**Searching among crystals of space group I-42d for a chosen Young's modulus**

In this example we have 13 crystals of space group I-42d and want to find one whose Young's modulus is 141 GPa, within 4 GPa. The Young's modulus is calculated for one candidate at a time, using r2SCAN in VASP. For each candidate we also know the volume per atom from previous calculations. These values are collected in the following table.

\begin{tabular}{lr}
\hline
candidate & volume per atom (Å³) \\
\hline
Cd2SeS & 27.121 \\
CdSnP2 & 25.531 \\
CdSnSb2 & 35.003 \\
CdPbAs2 & 30.036 \\
Ga2GeSe & 23.769 \\
BeGeAs2 & 19.814 \\
BeSnSb2 & 28.259 \\
MgSiAs2 & 23.369 \\
TlAgS2 & 25.681 \\
InAgS2 & 24.588 \\
AgGaS2 & 21.488 \\
Be2TeSe & 19.855 \\
CuPN2 & 9.538 \\
\hline
\end{tabular}

Earlier work on crystals of space group I-42d shows a trend that helps here, since a larger volume per atom tends to come with a lower Young's modulus. Following this trend, we can pick the next candidate more sensibly. To get started, we calculate Ga2GeSe and obtain 90 GPa. This is too low, so we next try a crystal with a smaller volume per atom: BeGeAs2, whose volume per atom is 19.814 Å³. It gives 139 GPa. Since this result falls within the tolerance, we have found the crystal that matches 141 GPa, after two runs.